Using PBE in VASP, we calculate the band gap of BP (wurtzite) at several settings of the thickness of a film with (10-10) faces, looking for the one that gives 0.71 eV within 0.02 eV. Runs are available at 5.5, 8.3, 11.1 and 13.8 Å and at no other settings.

To begin, we try 5.5 Å. The result is 0.94 eV.

The value from the first run, made at the end of the range, is too high. The remaining settings all lie on one side, so 8.3 Å comes next. It yields 0.71 eV. This result is close enough to the target, so the search stops after two runs.